How the strain along [110] under uniaxial stress controls the mean nearest-neighbour distance of InAs (zinc blende)

Using PBEsol in Quantum ESPRESSO 7.5, we look for the strain along [110] under uniaxial stress that brings the mean nearest-neighbour distance of InAs (zinc blende) to 2.627 Å, within 0.001 Å. Keep in mind, though, that runs are possible at -2.25, -1.5, -0.75 and 0 % and nowhere in between.

We start at 0 %, which gives 2.636 Å. What we have so far is too high. Physics helps here: stretching a crystal usually moves its atoms apart. Following that, the next setting is -1.5 %, and it gives 2.627 Å. That is close enough, and with two runs made the search is finished.